A series of MACE-MPA-0 calculations with MACE was used to identify the strain along [110] under uniaxial stress at which the volume per atom of Al2RhRu (P4/mmm) comes to 13.422 Å³, within 0.010 Å³. Calculations are available only at the following settings: -2, -1, 0, +1 and +2 %.

The search started at 0 % with a result of 13.550 Å³. It is known that stretching a crystal usually gives it more volume. As the value so far was too high, the search moved to -2 %, where the result was 13.417 Å³. The tolerance is thus satisfied, and the search terminates after two runs. Interpolated between the runs, exactly 13.422 Å³ would be attained at roughly -1.92 %.